This page records a search among 10 crystals that contain lanthanum for an elastic constant C33 of 105 GPa (tolerance 6 GPa). Each candidate was calculated individually with PET-MAD-S 1.6 as implemented in UPET. The table below gives, for each candidate, the mean nearest-neighbour distance obtained in earlier calculations.

```
candidate            mean nearest-neighbour distance (Å)
LaLuV2O8 (I-4m2)                                    1.82
CaLaSn (P6_3/mmc)                                   3.29
LaYNi2Se6 (P4/mmm)                                  2.53
LaCuPCl (R3m)                                       2.31
LaGaRu (P4/nmm)                                     2.70
La2Br3F3 (P-6)                                      2.73
LiLaGa3 (I-4m2)                                     2.68
La2MgCdAg4 (P4/mmm)                                 3.12
La2SnS2N2 (P-6m2)                                   2.51
LaPdRuSn2 (I-4m2)                                   2.80
```

For crystals that contain lanthanum, earlier results indicate that the elastic constant C33 is mostly lower where the mean nearest-neighbour distance is larger. The choice of candidates follows this tendency. The value obtained for LiLaGa3, the starting candidate, is 91 GPa. The value lies below the target. LaYNi2Se6, whose mean nearest-neighbour distance is smaller at 2.53 Å, is therefore calculated next and gives 109 GPa. This is the crystal that was looked for, and the search concludes after two runs.